**CoSbS (Pmn2_1): finding the biaxial strain in the (100) plane that gives a chosen mean nearest-neighbour distance**

At which biaxial strain in the (100) plane does the mean nearest-neighbour distance of CoSbS (Pmn2_1) come to 2.2695 Å, within 0.0040 Å? I answered this with PBEsol calculations in GPAW. The available settings are -3, -2, -1 and 0 %. No runs are possible between or beyond these values.

I started at −2 %, which gave 2.2796 Å.

The value so far is too high. Since stretching a crystal usually moves its atoms apart, I moved to −3 %, which gave 2.2615 Å. This search ended without a match. −3 % and −2 % are next to each other among the available settings, and their results enclose 2.2695 Å, yet both fall outside the tolerance. I record −3 % as the closest, with 2.2615 Å. Interpolating linearly between them puts the target at about −2.6 %.